The maximum zone-centre phonon frequency without LO shift of ZrN (rock salt) as a function of biaxial strain in the (111) plane, with a search for a target value

At which biaxial strain in the (111) plane does the maximum zone-centre phonon frequency without LO shift of ZrN (rock salt) reach 509.0 cm⁻¹, within 1.0 cm⁻¹? I answer this with PBEsol calculations in the unnamed code. Runs were possible only at -2.4, -1.6, -0.8 and 0 %, so the answer is limited to these settings.

I start at 0 %, which gives 500.8 cm⁻¹.

The first run uses the setting at one end of the range and gives a value that is too low. Only settings on one side remain, so −0.8 % comes next. It gives 509.7 cm⁻¹. This is within the tolerance, so I stopped after two runs.